Here we have 11 crystals of two elements, and we want the one whose Young's modulus is 195 GPa, within 3 GPa. We'll compute Young's modulus candidate by candidate with MEAM in LAMMPS 22 Jul 2025. From earlier calculations we already know the mean nearest-neighbour distance for every candidate. The table lists them.

| candidate | structure | mean nearest-neighbour distance (Å) |
|---|---|---|
| Al3Co | P4/mmm | 2.584 |
| Co3Cu | Cu3Au type | 2.525 |
| CoCu3 | Cu3Au type | 2.555 |
| MnFe2 | CdI2 type | 2.482 |
| Fe4Ni | R-3m | 2.539 |
| ZrAg | P4/nmm | 2.912 |
| Cu3Pt2 | R-3m | 2.597 |
| Fe3Ni | Fm-3m | 2.474 |
| Pd4Mo | I4/m | 2.749 |
| FeNi3 | Cu3Au type | 2.513 |
| Fe7Co | P2/m | 2.464 |

So to pick the next candidate, we lean on what earlier results show for crystals of two elements: those with a larger mean nearest-neighbour distance mostly have a lower Young's modulus. We start with Fe4Ni, and its Young's modulus comes out at 142 GPa. Since the result is below the target, we pick Fe7Co with its smaller mean nearest-neighbour distance of 2.464 Å. That gives 214 GPa. A linear estimate from the last two runs points to a mean nearest-neighbour distance of around 2.484 Å. So next is MnFe2, at 2.482 Å, and the result is 197 GPa. This crystal fits, and the search ends after three runs.